I want the biaxial strain in the (0001) plane at which Sc2AlGaO6 (R3) has a volume per atom of 10.555 Å³, to within 0.020 Å³. The runs are PBE calculations in VASP. My calculations are restricted to 0, +1.2, +2.4 and +3.6 %, so the answer has to come from those runs.

First run at +3.6 %: 11.031 Å³. The last result is too high, and stretching a crystal usually gives it more volume. I therefore chose +2.4 % as the next setting. Result: 10.869 Å³. From a straight line through the last two runs the target should lie at about +0.1 %. At 0 %, the closest I can use, I get 10.555 Å³. This is close enough to 10.555 Å³, and the search ends.

Below is each run from the steps above, kept in the order I carried them out.

\begin{tabular}{lr}
\hline
strain (\%) & volume per atom (Å³) \\
\hline
3.6 & 11.031 \\
2.4 & 10.869 \\
0 & 10.555 \\
\hline
\end{tabular}